## Screening crystals of three elements by longitudinal speed of sound

Using UPET 0.3.1 with PET-OMat-S, candidates from 12 crystals of three elements are calculated one by one until the longitudinal speed of sound matches 3.31 km/s within 0.20 km/s. Below, the known mean atomic mass of each candidate is listed:

```
candidate  structure  mean atomic mass (u)
HfNb3N4         C2/m                 64.15
CoNi2Sn6      I4/mmm                 98.73
Co2Ni9Pt      P4/mmm                 70.10
Sc3TiN4        Pm-3m                 29.85
SrYMg4        P6_3mc                 45.62
ZrHfN2         P-3m1                 74.43
AlGa5As6        P3m1                 68.76
InCuAu2       P4/mmm                143.08
CdZnS2           R3m                 60.48
Si3GeSn2        P3m1                 65.72
Ti2AuPt       P4/mmm                121.95
Cu3Sn2Sb2         Cm                 95.94
```

To pick the next candidate, we use a trend seen in earlier results for crystals of three elements: a higher mean atomic mass mostly comes with a lower longitudinal speed of sound.

Starting with Si3GeSn2, the result is 4.41 km/s.

Too high. A higher mean atomic mass is needed, so Cu3Sn2Sb2 (95.94 u) is next, giving 3.41 km/s.

This crystal matches the target of 3.31 km/s within the tolerance, so it is the one we were looking for.